The work function of ReMoS4 (single layer) should come to 4.44 eV, within 0.01 eV. I search over the biaxial strain in its plane, with PBE in GPAW. Only 0, +0.8, +1.6 and +2.4 % can be computed, so I stay with those.

The first run, at 0 %, gives 4.51 eV.
Since the first run sat at an extreme setting and gave too high a value, only one direction is left to search. The next run used +1.6 %. It gave 4.43 eV.
That meets the target of 4.44 eV, and I end the search.